Among 14 crystals that contain zirconium, the one with a formation energy of -1.46 eV/atom, within 0.10 eV/atom, was sought by calculating one candidate after another with MACE-MPA-0 in MACE.

Earlier calculations give the mean nearest-neighbour distance of every candidate, and these values are collected in the following table.

| candidate | structure | mean nearest-neighbour distance (Å) |
|---|---|---|
| ZrHf4N5 | Immm | 2.2504 |
| Zr2Si3O10 | Imm2 | 1.7058 |
| Zr4Hf3Si | Pmm2 | 2.9323 |
| Sr2ZrHfO6 | P2_1/c | 2.1918 |
| ZrTiGe | I4/mmm | 2.6664 |
| ZrSiSnC | P3m1 | 2.3125 |
| Zr2VN3 | Immm | 2.2026 |
| Zr3SiGe2O12 | P2 | 1.7863 |
| ZrSi | Pnma | 2.5905 |
| ZrCdN2 | R-3m | 2.3137 |
| ZrTi3Si2Ge2 | Pm | 2.5553 |
| ZrV2Si6 | C222 | 2.5084 |
| Ba2Zr3NbPb2O12 | I4mm | 2.1795 |
| Zr3TaC4 | P-6m2 | 2.1975 |

The choice of candidates was guided by a trend seen earlier for crystals that contain zirconium: where the mean nearest-neighbour distance is larger, the formation energy is mostly higher as well.

The search begins with Zr3SiGe2O12, which gives a formation energy of -2.70 eV/atom. Being too low, the result leads to Ba2Zr3NbPb2O12, a candidate with a larger mean nearest-neighbour distance of 2.1795 Å. Its calculation gives -2.86 eV/atom. Contrary to the rule of thumb, Ba2Zr3NbPb2O12 takes the value further from the target, which shows that the mean nearest-neighbour distance does not decide everything, and the search continues. As the result falls short of the target, ZrTi3Si2Ge2, with a larger mean nearest-neighbour distance of 2.5553 Å, is calculated next and gives -0.73 eV/atom. A straight line through the last two results puts the target at a mean nearest-neighbour distance of about 2.4265 Å. Of the candidates left, ZrV2Si6 comes nearest, at 2.5084 Å, and it gives -0.43 eV/atom. That ZrV2Si6 moves the result away from the target shows that the mean nearest-neighbour distance is not the only factor at work, and the search carries on. Being too high, the result leads to Zr2VN3, a candidate with a smaller mean nearest-neighbour distance of 2.2026 Å. Its calculation gives -1.45 eV/atom. This crystal meets the target within the tolerance and ends the search.